### Searching among crystals that contain tin for a target band gap

This section seeks, among 8 crystals that contain tin, one whose band gap is 0.7 eV within 0.1 eV. Each candidate is calculated in turn with HSE06 in VASP 6.6.1. Prior to the calculations reported here, each structure was relaxed with r2SCAN. Listed below is the mean atomic mass of each candidate, which is already known.

```
candidate     structure  mean atomic mass (u)
Sn8Pb2Te5Se5         Cm                119.85
Si4Ge11Sn            Pm                 64.37
Ge7Sn3Pb2            Cm                106.58
SiSn               Pnnm                 73.40
Cd2GeSnAs4         Aem2                 89.48
WSiSn2O8            R3m                 48.11
Cd4GeSn3As8          C2                 92.36
BaSrTiSnO6        F-43m                 48.75
```

The choice of the next candidate draws on earlier results for crystals that contain tin: there, a higher mean atomic mass mostly accompanies a smaller band gap. The first candidate is WSiSn2O8, with a band gap of 3.1 eV. The result is too high, so the next candidate should have a higher mean atomic mass: Cd2GeSnAs4, at 89.48 u, which gives 0.0 eV. From a straight line through the last two points, a mean atomic mass of about 80.14 u should meet the target. The nearest candidate left is SiSn, at 73.40 u, giving 0.7 eV. Since the result is close enough to the target of 0.7 eV, this is the crystal sought, found after three runs.